## Finding the share of Ge replaced by Ti that gives GeO2 (P3_221) a set volume per atom

Find, with PBE in VASP 6.6.1, the share of Ge replaced by Ti that gives GeO2 (P3_221) a volume per atom of 20.21 Å³ within 0.30 Å³. Runs are possible only at 0, 33.3, 66.7 and 100 %.

At 33.3 %: 16.10 Å³.

This is too low. To find the direction, a second run at 0 % gives 14.37 Å³.

Reversing direction, the run at 66.7 % gives 18.22 Å³.

Right direction, not far enough, so 100 % is next: 20.15 Å³.

This is within the tolerance of the target, so the search ends.